Picking a crystal with a given formation energy from crystals of space group P4/nmm

Goal: among 11 crystals of space group P4/nmm, find one whose formation energy is -1.02 eV/atom, allowing 0.07 eV/atom either way. We run WC in Quantum ESPRESSO for one candidate at a time.

We start from the volume per atom of the candidates, which earlier calculations have already provided.

| candidate | volume per atom (Å³) |
|---|---|
| PdMoGe | 15.6 |
| TaNbN | 12.9 |
| TaVN | 11.4 |
| VWN | 11.0 |
| WO3 | 13.9 |
| PdIrGe | 15.4 |
| ScTiSi | 17.7 |
| TiVSi | 14.0 |
| NaAlSi | 20.7 |
| MoO3 | 14.0 |
| ZrTiSi | 17.2 |

To choose among the candidates, we lean on earlier results for crystals of space group P4/nmm. In those, a larger volume per atom mostly came with a higher formation energy.

1. Our first calculation is for ZrTiSi. The result is -0.82 eV/atom.
2. The result is above the target, so we move to a smaller volume per atom and try PdMoGe, at 15.6 Å³. It gives -0.13 eV/atom.
3. The result for PdMoGe moved away from the target, against the rule of thumb, so the volume per atom is not all that counts here. We carry on with the search. To bring the value down, we choose a crystal with a smaller volume per atom, namely TaVN (11.4 Å³). The result is -0.99 eV/atom.

So this crystal matches within the tolerance, and the search stops here.